We search 12 crystals of three elements for one with a formation energy of −1.7601 eV/atom to within 0.0800 eV/atom. Candidates are calculated one after another using MACE-MPA-0 in MACE 0.3.16.

For each candidate, the mean nearest-neighbour distance from earlier calculations is given in the table below.

\begin{tabular}{lrr}
\hline
candidate & structure & mean nearest-neighbour distance (Å) \\
\hline
Cu3Pd3Sn2 & Pmm2 & 2.7351 \\
LaGa6Pd & P4/mmm & 2.6602 \\
AlNiCu & Cm & 2.4702 \\
AlBiO3 & R3m & 1.9620 \\
TaBiS4 & Cmmm & 2.4937 \\
NiPtMo2 & P2/m & 2.6997 \\
Hf2Ti3N5 & I4/mmm & 2.1371 \\
TiAlCo4 & F-43m & 2.4730 \\
SrPbP & P-6m2 & 3.0471 \\
HfGeO4 & P6\_3mc & 1.7783 \\
CaZn5O6 & P3m1 & 2.0257 \\
GaAuS2 & C2/m & 2.4550 \\
\hline
\end{tabular}

For crystals of three elements, earlier results indicate that the formation energy is mostly higher when the mean nearest-neighbour distance is larger. The search makes use of this. We start with Cu3Pd3Sn2, which gives −0.2725 eV/atom. The result lies above the target. Moving to a smaller mean nearest-neighbour distance, we calculate CaZn5O6 (mean nearest-neighbour distance 2.0257 Å) and find −1.7520 eV/atom. This value agrees with the target of −1.7601 eV/atom within the tolerance, so this crystal is the one looked for.